# Search for the biaxial strain in the (0001) plane that gives Cd2TeSe (R3m) the wanted density

Calculations with PBE (SIESTA 5.4.2) were used to establish which biaxial strain in the (0001) plane brings the density of Cd2TeSe (R3m) to 5.44 g/cm³, with a tolerance of 0.02 g/cm³. At -3, -1.5, 0, +1.5 and +3 %, and at no other setting, runs could be performed.

A value of 5.36 g/cm³ is obtained in the first run, at 0 %.

Because stretching a crystal usually lowers its density, a result that is too low points to -3 % as the next setting. That run gives 5.55 g/cm³.

A straight line through the last two runs reaches the target at about -1.3 %. The nearest available setting is -1.5 %, which gives 5.45 g/cm³.

Since this is within the tolerance, no further runs are needed, and the search is complete after three runs.